I looked for the pressure at which Al3In2As3P2 (R3m) has a density of 4.34 g/cm³, within 0.02 g/cm³. The runs used r2SCAN in the unnamed code. We can only run it at 0, 2, 4 and 8 GPa.

First I tried 0 GPa. The result was 4.13 g/cm³. So far the value is too low. Since pressure raises the density, the next setting should be 2 GPa. It gives 4.24 g/cm³. A straight line through the last two runs reaches the target at about 3.8 GPa. The nearest available setting is 4 GPa. It gave 4.34 g/cm³. This lies within the tolerance of the target. The search took three runs.

The table below lists every run in order.

```
pressure (GPa),density (g/cm³)
0,4.13
2,4.24
4,4.34
```